This section describes how I searched 12 films with (110) faces that contain copper for a work function of 4.83 eV (within 0.03 eV), computing the work function for each candidate in turn with PBEsol in GPAW.

For reference, the candidates and their mean nearest-neighbour distance, known from earlier calculations, are:

```
candidate       crystal structure                     film  mean nearest-neighbour distance (Å)
Al3InCu2(110)                Fmm2                    6.5 Å                                 2.54
NiCu2(110)               fluorite                   11.4 Å                                 2.33
NiCuAgSn(110)               F-43m                    4.4 Å                                 2.58
MgCuBi(110)          half-Heusler                    6.7 Å                                 2.67
CuSn4(110)                   Ccce                   11.1 Å                                 2.66
MgCuSn(110)          half-Heusler                    4.4 Å                                 2.60
Al5Ga2Cu7(110)                  –  14 Å, Ga at the surface                                 2.55
Al3NiCuPt(110)               P4mm                    4.2 Å                                 2.49
TiNbCu4(110)                 Amm2                    5.7 Å                                 2.50
AlCo2Cu2(110)                Imm2                    6.2 Å                                 2.43
NiCu3(110)                   Pmmm                    4.1 Å                                 2.44
AlGaCu(110)          half-Heusler                    8.1 Å                                 2.49
```

I picked the next candidate using a trend seen in earlier results for films with (110) faces that contain copper, where those with a larger mean nearest-neighbour distance mostly have a smaller work function.

For the first candidate, TiNbCu4(110), the calculation gives 4.03 eV.

To raise the result, I turned to NiCu2(110), which has a smaller mean nearest-neighbour distance of 2.33 Å. Its result is 4.89 eV.

The value is above the target. Moving to a larger mean nearest-neighbour distance, I calculated NiCu3(110), whose mean nearest-neighbour distance is 2.44 Å, and found 5.05 eV.

The result of NiCu3(110) departs from the expected trend and moves away from the target, so more than the mean nearest-neighbour distance is involved. The search went on. Since the result exceeds the target, the next candidate has a larger mean nearest-neighbour distance. I took Al3NiCuPt(110) (2.49 Å) and obtained 4.85 eV.

With this result, the crystal meets the target value 4.83 eV, and no further candidates were needed.